## Screening films with (010) faces by electron affinity

Goal: among 12 films with (010) faces, one with an electron affinity of 1.87 eV, within 0.04 eV. Candidates run one by one with r2SCAN in GPAW. Each candidate already has a calculated band gap, listed below.

| candidate | crystal structure | film | band gap (eV) |
|---|---|---|---|
| LiInSe2(010) | Pna2_1 | 4.2 Å | 2.683 |
| PbCl2(010) | Pnma | 9.0 Å | 3.985 |
| PbTe(010) | NiAs type | 7.7 Å | 0.935 |
| In3AsP2(010) | Imm2 | 18.9 Å | 0.999 |
| HfTiO4(010) | P2_12_12 | 5.1 Å | 3.380 |
| Ga2In2SbAs3(010) | Cm | 10.6 Å | 0.903 |
| MgCdHgTe3(010) | Imm2 | 9.2 Å | 1.703 |
| Pb4Te2SeS(010) | C2/m | 6.6 Å | 0.169 |
| GaIn2SbAs2(010) | Cm | 6.4 Å | 0.561 |
| In3SbP2(010) | Imm2 | 12.9 Å | 0.756 |
| HfSnO4(010) | P2_1/c | 9.6 Å | 3.069 |
| PbF2(010) | Pnma | 3.9 Å | 5.244 |

For films with (010) faces, earlier results link a larger band gap mostly to a smaller electron affinity, which guides the next choice.

Start with In3AsP2(010). Its electron affinity is 4.24 eV. The result is too high, so PbF2(010) follows, its band gap larger at 5.244 eV. Result 1.87 eV. That meets the target. The search ends with this crystal after two runs.